### Density of HfB2 (P6/mmm) as a function of strain along [1-100] under uniaxial stress

The strain along [1-100] under uniaxial stress required for HfB2 (P6/mmm) to have a density of 10.95 g/cm³, within a tolerance of 0.01 g/cm³, is found through a series of r2SCAN calculations in GPAW. Runs can be carried out at 0, +1, +2 and +3 %, and at no other setting.

The search begins at 0 %, where the result is 11.17 g/cm³.

It is known that stretching a crystal usually lowers its density. As the result so far is too high, the search moves to +1 %, where the value is 11.10 g/cm³.

The last two runs, joined by a straight line, point to roughly +3.1 %. At +3 %, the closest setting that can be used, the result is 10.95 g/cm³.

This satisfies the tolerance, which concludes the search.